At what share of S replaced by Se does the mean nearest-neighbour distance of LiSbS2 (P2_1/m) come to 2.60 Å, within 0.01 Å? This is settled by calculations with the unnamed code using r2SCAN. Because runs can be performed only at 0, 25, 50, 75 and 100 %, the discussion that follows is confined to these settings.

At 100 %, the initial calculation yields 2.63 Å.

A value that is too high at the very end of the range leaves only the settings on one side to be tried, and the search accordingly moved to 50 %, where the result was 2.54 Å.

A straight line through the last two runs reaches the target at about 83 %, and the nearest available setting, 75 %, gives 2.60 Å.

This lies within the tolerance, and the search ended there.